The task is to find the biaxial strain in the (11-20) plane at which the volume per atom of LiTaO3 (R3c) reaches 10.251 Å³, within 0.040 Å³. PBEsol calculations in Quantum ESPRESSO 7.5 provide the answer. The available runs cover -2.4, -1.2, 0, +1.2 and +2.4 % and no settings in between.

Starting at -2.4 %, the result is 10.072 Å³. The current result is too low, and stretching a crystal usually gives it more volume. The search therefore tries -1.2 % next and obtains 10.251 Å³. This lies within the tolerance around the target of 10.251 Å³, so the search stops after two runs.